Tuning the band gap of SiO2 (I-42d) by pressure

For SiO2 (I-42d), the pressure is sought that gives a band gap of 8.483 eV to within 0.040 eV. Each setting is evaluated with HSE06@PBE in GPAW 26.7.0. The geometries come from an earlier relaxation with r2SCAN. Runs can be carried out at 0, 2, 4 and 8 GPa, and at no other settings.

A first calculation is made at 0 GPa and gives 7.724 eV.
Because the opening run at the extreme end of the range already produced a value below the target, the search could move in one direction only. At 4 GPa the result was 8.292 eV.
Since the last step did not go far enough, the setting is moved further in the same direction, to 8 GPa, where the result is 8.460 eV.
With this value inside the tolerance, no further runs are needed.

The following table collects every run described in this article, arranged in the sequence in which it was performed.

| pressure (GPa) | band gap (eV) |
|---|---|
| 0 | 7.724 |
| 4 | 8.292 |
| 8 | 8.460 |